Which of the crystals of space group P3m1 meets a target effective electron mass?

The aim is to identify, from 11 crystals of space group P3m1, a crystal whose effective electron mass equals 0.310 mₑ with a tolerance of 0.010 mₑ. Candidates are calculated one after another with LDA in CP2K 2026.2. The table below gives the minimum direct gap of each candidate, taken from previous calculations.

| candidate | minimum direct gap (eV) |
|---|---|
| Zn6Te5Se | 0.70 |
| CuBiSbCl | 0.70 |
| AlInBN3 | 1.17 |
| Si3PbC4 | 2.44 |
| Pb4TeSeS2 | 1.06 |
| Zn2HgSeS2 | 0.48 |
| YScIn2N4 | 0.85 |
| Al3Sb2As | 0.55 |
| AlInB2N4 | 0.93 |
| MgSiN2 | 1.81 |
| Zn2TeSe | 0.43 |

Previous results for crystals of space group P3m1 reveal a positive correlation: those with a larger minimum direct gap mostly exhibit a larger effective electron mass. This informs the order of evaluation. The initial calculation, for YScIn2N4, returns an effective electron mass of 0.160 mₑ. Since the result lies below the target, the next candidate should have a larger minimum direct gap. The choice is AlInBN3 (1.17 eV), giving 0.304 mₑ. This crystal therefore meets the criterion of 0.310 mₑ, and the search concludes after two runs.